Which of the films that contain sulfur has the wanted minimum direct gap

I was looking for one among 10 films that contain sulfur with a minimum direct gap of 1.83 eV, to within 0.04 eV. Each candidate was calculated in turn in CP2K using LDA. For each candidate, the mean nearest-neighbour distance from earlier calculations is shown in the table.

| candidate | crystal structure | film | mean nearest-neighbour distance (Å) |
|---|---|---|---|
| K3S2Cl3O7(010) | – | 8 Å, S at the surface | 1.79 |
| Sn2SeS(100) | Pmn2_1 | 4.1 Å | 2.64 |
| CdZnS2(11-20) | R3m | 9.8 Å | 2.34 |
| GeSnS2(010) | Cm | 3.9 Å | 2.48 |
| HgSO4(100) | Pmn2_1 | 13.1 Å | 1.61 |
| CdBiS2Cl(001) | Pnma | 6.3 Å | 2.59 |
| Ti2SO3(101) | – | 10 Å, S at the surface | 1.89 |
| Cd2SeS(110) | P4/mmm | 5.5 Å | 2.64 |
| Zn3Cd2Se2S3(11-20) | R3m | 7.9 Å | 2.33 |
| CdS(10-10) | NiAs type | 6.6 Å | 2.65 |

In earlier results for films that contain sulfur, the minimum direct gap was mostly smaller when the mean nearest-neighbour distance was larger, which I used to pick the next candidate. I started with CdBiS2Cl(001), which gave 0.98 eV. The result was below the target, so the next candidate needed a smaller mean nearest-neighbour distance. I chose Zn3Cd2Se2S3(11-20) (2.33 Å), which gave 2.01 eV. A straight line through the last two results put the target at a mean nearest-neighbour distance of about 2.38 Å. Of the crystals left, CdZnS2(11-20) came nearest (2.34 Å), and it gave 1.85 eV. That matched the target of 1.83 eV within the tolerance, which made this crystal the answer.